Search over biaxial strain in the (001) plane for FeCo (CsCl type): the volume per atom should come to 11.269 Å³ within 0.008 Å³. Calculations: EAM, LAMMPS. The available settings are -3, -2, -1 and 0 %, and no runs can be made at other values.

First run at −3 %: 11.212 Å³. Current value: too low. It is known that stretching a crystal usually gives it more volume. This points to −2 % as the next setting, and it gives 11.264 Å³. That is near enough to 11.269 Å³, so the search ends after two runs.